Which biaxial strain in the (001) plane gives CuAgGeS3 (Cm) the density we want?

I want the density of CuAgGeS3 (Cm) to come to 4.85 g/cm³, within 0.01 g/cm³, and I search for the biaxial strain in the (001) plane that achieves this with PBEsol calculations in VASP. Runs are available at -2.25, -1.5, -0.75 and 0 % and at no other setting.

The first calculation is at 0 %. It gives 4.79 g/cm³.

With the value too low, I look at what we know: stretching a crystal usually lowers its density. This points me to -1.5 %, and that run gives 4.85 g/cm³. This meets the target of 4.85 g/cm³ within the tolerance, and the search stops.